Calculations with PBE in CP2K 2026.2 are used to find at which pressure the volume per atom of SrHfBi2Sb4 (P4/mmm) comes to 27.21 Å³, within 0.08 Å³. Only the settings 0, 1, 2, 3 and 4 GPa can be used.

First run: 0 GPa, giving 28.76 Å³.

The last result is too high, and pressure lowers the volume per atom. The next setting is 1 GPa. It yields 28.24 Å³.

From a straight line through the last two points, the target lies at about 3.0 GPa. The run at 3 GPa gives 27.36 Å³.

We go further in the same direction, to 4 GPa. The result is 26.97 Å³.

Between 3 GPa and 4 GPa there is no further setting to try. Their results enclose 27.21 Å³, yet neither is within the tolerance. The closer one is 3 GPa, at 27.36 Å³. A linear estimate places the target near 3.4 GPa.